Finding the biaxial strain in the (001) plane that sets the density of W3Mo2 (Fmmm)

The question is at which biaxial strain in the (001) plane the density of W3Mo2 (Fmmm) reaches 15.95 g/cm³, within 0.03 g/cm³. Calculations with PET-MAD-S 1.6 in UPET answer it. Runs are available only at -3, -2, -1 and 0 %.

The first setting is −1 %. It gives 15.73 g/cm³. So far the result is too low. Because stretching a crystal usually lowers its density, the search moved to −3 %. That run gave 16.16 g/cm³. The last two runs, joined by a straight line, point to about −2.0 %. The next run is at −2 %, the nearest setting. It gives 15.94 g/cm³. This value lies close enough to the target of 15.95 g/cm³. The search is complete.